**Looking through crystals of space group R3m for the right minimum optical phonon frequency**

Goal: find a crystal among 13 crystals of space group R3m with a minimum optical phonon frequency of 47 cm⁻¹ ± 4 cm⁻¹. Each candidate gets its own PET-MAD-S 1.6 run in UPET. The table lists the bulk modulus of each candidate, known from previous calculations.

| candidate | bulk modulus (GPa) |
|---|---|
| MgCd4Te5 | 37 |
| Ga2In2SbAs3 | 55 |
| K4BeAsP | 19 |
| Al3Ga4As4P3 | 71 |
| HfTi3CN3 | 235 |
| Mg4HgTe5 | 36 |
| ZrHfGeN | 167 |
| Ga3In2P5 | 72 |
| Zn4Te3Se | 50 |
| BeGeAs2 | 67 |
| MgSnN2 | 125 |
| BaHfBiAs | 56 |
| Ti2V2WC5 | 254 |

Among crystals of space group R3m, a higher bulk modulus has mostly gone with a higher minimum optical phonon frequency in earlier results, so the search uses that as a guide.

Candidate 1 is BeGeAs2, with a minimum optical phonon frequency of 75 cm⁻¹. The result is above the target, so the next candidate should have a lower bulk modulus. K4BeAsP has 19 GPa and comes out at 49 cm⁻¹. So this crystal is the one, and no further candidates need checking.